Calculations with RPBE in GPAW determine which biaxial strain in the (001) plane brings the Fermi velocity of MnRu2Si (Heusler) to 2.95 ×10⁵ m/s, within 0.01 ×10⁵ m/s. The crystal structures were relaxed beforehand with PBEsol. Runs are possible only at the following settings: -1.5, 0, +1.5 and +3 %.

The first run, at -1.5 %, gives 3.02 ×10⁵ m/s. Because the starting setting lies at the edge of the range and its result is too high, the remaining settings all lie on one side. Of these, +1.5 % is run next and yields 2.95 ×10⁵ m/s. That lies within the tolerance, so no further run is needed. Total: two runs.